The biaxial strain in the (0001) plane is sought at which the density of Si2Ge3 (R-3m) reaches 4.15 g/cm³, within 0.01 g/cm³. This is answered by calculations with PET-OMAD-S in UPET. Runs are possible only at -2.4, -1.2, 0, +1.2 and +2.4 %.

First, +2.4 % is tried. It gives 4.08 g/cm³.

0 % is chosen next. The reason is that the current value is too low and stretching a crystal usually lowers its density. The run at 0 % gives 4.23 g/cm³.

By a linear estimate, about +1.3 % is needed. This is rounded to +1.2 %. There, 4.15 g/cm³ is obtained.

This lies within the tolerance of the target. The search is finished after three runs.